## Adjusting the strain along [010] under uniaxial stress to obtain a chosen density for MnFeNiPd (Pmmm)

The aim is to find the strain along [010] under uniaxial stress at which the density of MnFeNiPd (Pmmm) reaches 8.74 g/cm³, within 0.01 g/cm³. Calculations with PET-OMat-S in UPET 0.3.1 are used to answer this. Only the settings -2, -1, 0, +1 and +2 % were available for the runs.

The search begins at 0 %, with a result of 8.84 g/cm³. At this point the result is too high. It is known that stretching a crystal usually lowers its density. This points the search toward +2 %, where the value is 8.74 g/cm³. The result lies within the tolerance, and the search is complete after two runs.